# Finding the pressure that gives NaF (rock salt) a chosen lattice parameter a

This section looks for the pressure that gives NaF (rock salt) a lattice parameter a of 4.44 Å, allowing a tolerance of 0.01 Å. The calculations were carried out with LDA in GPAW 26.7.0. The calculations were limited to the settings 0, 3, 6 and 9 GPa. Any answer therefore refers to one of these values rather than to a point in between.

The search began with a run at 9 GPa, giving 4.35 Å. It is known that pressure usually shortens the lattice parameters. As the result up to this point was too low, this pointed towards 6 GPa, which gave 4.39 Å. A linear estimate based on the last two runs gives about 2.2 GPa. The nearest available setting is 3 GPa, and there the result is 4.45 Å. Since this is within the tolerance, the search stopped at this point, having taken three runs.

For reference, every run is summarised in the following table in the order it was performed.

```
pressure (GPa),a (Å)
9,4.35
6,4.39
3,4.45
```